**Exercise: finding a target band gap among crystals that contain hafnium**

We search 11 crystals that contain hafnium for a band gap of 0.49 eV, with a tolerance of 0.02 eV, calculating one candidate at a time with LDA in SIESTA 5.4.2. The crystal structures had been relaxed with r2SCAN+D3(BJ) before these calculations were carried out.

The following table gives the known mean atomic mass for each candidate.

| candidate | structure | mean atomic mass (u) |
|---|---|---|
| HfSn3S8 | P-3m1 | 65.92 |
| Zr2Hf3Te5S5 | P3m1 | 101.08 |
| ZrHfS4 | C2/m | 66.33 |
| ZrHfTeSe3 | P3m1 | 105.70 |
| HfSn4Se10 | P-3m1 | 96.20 |
| Hf4Te3SeS4 | P1 | 108.66 |
| ZrHfTiS6 | R3 | 56.66 |
| HfTaTe2S2 | P2/m | 113.13 |
| ZrHf3Se8 | C2/m | 104.87 |
| HfSnTe2S2 | P2/m | 102.75 |
| HfSe2 | CdI2 type | 112.14 |

In earlier results for crystals that contain hafnium, crystals with a higher mean atomic mass have usually had a smaller band gap. The search makes use of this trend.

The search begins with Zr2Hf3Te5S5, for which the result is 0.00 eV.

Too low. A lower mean atomic mass should help, so HfSn3S8 is next, with a mean atomic mass of 65.92 u. It gives 0.49 eV.

As this falls within the tolerance, the search ends with this crystal, after two runs in total.